Adjusting the in-plane stress of Mo2TeSeS2 (P3m1) by varying the biaxial strain in the (0001) plane

Which biaxial strain in the (0001) plane brings the in-plane stress of Mo2TeSeS2 (P3m1) to 3.914 GPa, within 0.500 GPa, was established by successive LDA calculations with CP2K. Only the settings -2.4, -1.2, +1.2 and +2.4 % can be examined, as the runs are restricted to these values.

The value obtained at -1.2 %, the starting point, is -3.139 GPa. It is known that more stretching needs more tensile stress. As the result so far was too low, the search continued with +1.2 %, yielding 2.775 GPa. Continuing in the same direction, the calculation at +2.4 % gives 5.268 GPa. The search ended without a suitable setting. The target of 3.914 GPa lies between the results for the neighbouring settings +1.2 % and +2.4 %, but neither comes within the tolerance. The closer of the two is +1.2 %, with 2.775 GPa, and a straight line between the two results reaches the target at about +1.7 %.